Matching a wanted minimum direct gap within a set of crystals that contain selenium

Among 11 crystals that contain selenium, one was sought whose minimum direct gap came to 4.724 eV, to within 0.100 eV. The candidates were calculated one by one with G0W0@HSE06, using VASP 6.6.1. Relaxation of the crystal structures had been carried out earlier, with r2SCAN+rVV10. The mean atomic mass of each candidate was already known and is listed in the following table.

| candidate | structure | mean atomic mass (u) |
|---|---|---|
| Ge3Te2Se | P3m1 | 92.01 |
| Se2C | Pa-3 | 56.65 |
| Mo2TeSe2S | P3m1 | 84.92 |
| Se2C | Pnma | 56.65 |
| Se2C | Pna2_1 | 56.65 |
| MoSe2 | P6_3/mmc | 84.63 |
| Sn2TeSe | Pmn2_1 | 111.00 |
| Pb3Te2Se | P-3m1 | 159.30 |
| Se2C | rutile | 56.65 |
| Ge4Te3Se | Pm | 94.04 |
| Pb2TeSe | Pmn2_1 | 155.24 |

Earlier results for crystals that contain selenium had shown that those with a higher mean atomic mass mostly had a smaller minimum direct gap, and this guided the choice. The first crystal calculated was Sn2TeSe. Its minimum direct gap came out at 1.175 eV. As the value was below the target, Se2C (Pa-3) was calculated next, having a lower mean atomic mass, 56.65 u. It gave 4.709 eV. With this, the crystal in question had been found, and the search concluded.